How the share of P replaced by Sb sets the mean nearest-neighbour distance of AlP (zinc blende)

Using PBEsol in VASP 6.6.1, we will search for the share of P replaced by Sb at which the mean nearest-neighbour distance of AlP (zinc blende) comes to 2.5009 Å, allowing a deviation of 0.0090 Å. For this question, the allowed settings are 0, 25, 50, 75 and 100 %. A run at any other setting is not possible.

Starting at 25 %, the result is 2.4238 Å. Too low so far. One run is not enough to tell the direction, so the next calculation is at 75 %, giving 2.5176 Å. Because the target sits between the values at 25 % and 75 %, the next setting is 50 %, which yields 2.4727 Å. The search ends without a match. The target of 2.5009 Å lies between the results for 50 % and 75 %, which are neighbouring settings, but neither result is within the tolerance. The closer one is 75 %, with 2.5176 Å. A straight line between the two results reaches the target at about 66 %.